This entry searches 9 crystals of three elements for one whose minimum direct gap is 16.532 eV to within 0.100 eV. Candidates are calculated one after another with DD-RSH-CAM, using VASP. The crystal structures used here had been relaxed beforehand with HSE06. The mean atomic mass of every candidate is already known and is listed below.

```
candidate	mean atomic mass (u)
V2Zn2O7 (C2/m)	31
Mg2Cd3Te5 (I-4m2)	102
BaTiO3 (Amm2)	47
Zn2SeS (P-4m2)	60
LiBF4 (Cmcm)	16
AlAgS2 (I-42d)	50
CaSiAs2 (I-42d)	55
MgSiAs2 (I-42d)	51
Li6NCl3 (P-3m1)	16
```

Earlier results for crystals of three elements show that those with a higher mean atomic mass mostly have a smaller minimum direct gap, and this guides the choice of candidates. The crystal V2Zn2O7 comes first, and its minimum direct gap turns out to be 5.628 eV. That is too low, so a crystal with a lower mean atomic mass is chosen next: LiBF4, whose mean atomic mass is 16 u. It gives 16.518 eV. This result lies within the tolerance, and the crystal is the one sought.